# Finding the right pressure for a chosen Poisson's ratio in Ta2C (CdI2 type)

The goal is a Poisson's ratio of 0.2711 for Ta2C (CdI2 type), give or take 0.0005. The question is what pressure gets there. We use PBEsol calculations in VASP 6.6.1 to find out. Runs were possible at a fixed set of settings only. These were 0, 3, 6 and 9 GPa.

The first run is at 0 GPa. It gives 0.2678. The search began at an extreme setting. The result came out too low. Only settings on one side can raise it, so 6 GPa is next. The new value is 0.2746. Fitting a straight line to the last two runs gives about 2.9 GPa. So the next run is at 3 GPa. It gives 0.2713. The target is reached, and the search ends after three runs.

For reference, the table shows each run from the search above, in the order they were made.

| pressure (GPa) | Poisson's ratio |
|---|---|
| 0 | 0.2678 |
| 6 | 0.2746 |
| 3 | 0.2713 |